## Searching crystals of two elements for a target minimum direct gap

Target: a minimum direct gap of 3.309 eV, within 0.100 eV. Candidates: 14 crystals of two elements. I calculate them one by one with LDA+SOC, in VASP 6.6.1.

The volume per atom of every candidate is already known from earlier calculations. I list them here.

| candidate | structure | volume per atom (Å³) |
|---|---|---|
| BP | zinc blende | 11.380 |
| CdSe | zinc blende | 27.372 |
| Li2Se | antifluorite | 16.885 |
| SnS | rock salt | 23.097 |
| SnSe | rock salt | 25.665 |
| InP | zinc blende | 24.784 |
| PbSe | rock salt | 27.529 |
| SnTe | R3m | 30.517 |
| SrSe | rock salt | 28.861 |
| Li2Te | antifluorite | 21.577 |
| SnS2 | P4_2/nmc | 23.986 |
| AlP | zinc blende | 20.158 |
| MgTe | NiAs type | 25.148 |
| GaP | zinc blende | 19.640 |

For crystals of two elements, I know from earlier results that the minimum direct gap is mostly smaller when the volume per atom is larger. I pick candidates accordingly.

1. The first calculation, for SnSe, gives 0.214 eV.
2. That is below the target. Next is BP, with a smaller volume per atom of 11.380 Å³. Result: 3.377 eV.

So this is the one, and I stop here.